Tuning the band gap of Zn2SeS (P-4m2) by biaxial strain in the (110) plane

The question is which biaxial strain in the (110) plane brings the band gap of Zn2SeS (P-4m2) to 1.37 eV, with a tolerance of 0.01 eV. It is answered with PBE calculations in GPAW. Only the following settings can be computed: 0, +0.8, +1.6 and +2.4 %.

The initial run is at 0 %. It gives 1.49 eV. The first run used the setting at one end of the range. Its value was too high. Only settings on one side are left, so +1.6 % is next. It gives 1.37 eV. The result lies close enough to the target of 1.37 eV, so no further run is needed.